Choosing the strain along [0001] under uniaxial stress that gives TiZnO3 (R-3) its target volume per atom

The volume per atom of TiZnO3 (R-3) is to be brought to 10.361 Å³, within 0.006 Å³, by choosing the strain along [0001] under uniaxial stress. Each run is an r2SCAN+D3(BJ)-ATM calculation in the unnamed plane-wave code. Only 0, +0.75, +1.5 and +2.25 % may be used as settings for the runs.

A first calculation at 0 % yields 10.231 Å³.

The current result is too low. Given that stretching a crystal usually gives it more volume, +0.75 % is the sensible next choice, and it yields 10.274 Å³.

A straight line through the two latest results meets the target near +2.27 %, so the next run is at +2.25 %: 10.360 Å³.

That lies within the tolerance, and the search is complete after three runs.